### The minimum direct gap of CuInS2 (I-42d) as a function of thickness of a film with (110) faces

We look for the thickness of a film with (110) faces at which the minimum direct gap of CuInS2 (I-42d) reaches 0.583 eV, within 0.030 eV, using PBE in GPAW. Only the settings 3.9, 5.9, 7.9 and 9.9 Å are available for runs.

Starting at 7.9 Å, the calculation yields 0.663 eV. That is too high, and one run does not show which way to go, so a second run follows at 5.9 Å. It gives 0.906 eV. The result moved away from the target. Going the other way, 9.9 Å gives 0.592 eV. That is close enough to the target of 0.583 eV, and the search stops here.

The following table gives each run in turn, from first to last.

```
thickness (Å)  minimum direct gap (eV)
7.9                              0.663
5.9                              0.906
9.9                              0.592
```